# Searching among crystals that contain magnesium for a wanted density

Among 11 crystals that contain magnesium, we look for one with a density of 3.753 g/cm³, to within 0.070 g/cm³. Calculations use PBEsol in VASP, one candidate per run. Here are the candidates with their known mean atomic masses:

| candidate | structure | mean atomic mass (u) |
|---|---|---|
| MgPbTeSe | P3m1 | 110 |
| MgSe2 | P6_3/mmc | 61 |
| Mg3ZnSe4 | Cmmm | 57 |
| MgNi2O4 | spinel | 29 |
| Mg4Te3Se | P-6m2 | 70 |
| CaMgAl4O8 | F-43m | 21 |
| MgSn3O4 | P-1 | 56 |
| MgAl4CdO8 | F-43m | 27 |
| Mg4HgSe2S3 | R3m | 55 |
| Mg3Sn | Cu3Au type | 48 |
| MgCr2NiO8 | C2/m | 26 |

The choice is guided by earlier results for crystals that contain magnesium, where a higher mean atomic mass mostly went along with a higher density.

The calculation for Mg3ZnSe4, our first candidate, gives a density of 4.767 g/cm³.

That result is too high, so a crystal with a lower mean atomic mass comes next: CaMgAl4O8, whose mean atomic mass is 21 u. It gives 3.498 g/cm³.

The result is below the target, which points to a crystal with a higher mean atomic mass. For MgNi2O4, with a mean atomic mass of 29 u, the value obtained is 4.977 g/cm³.

Following a straight line through the last two points, we look for a mean atomic mass near 22 u. That leads to MgCr2NiO8 (26 u), with a result of 3.780 g/cm³.

That matches the target within the tolerance. This crystal is the one we were looking for.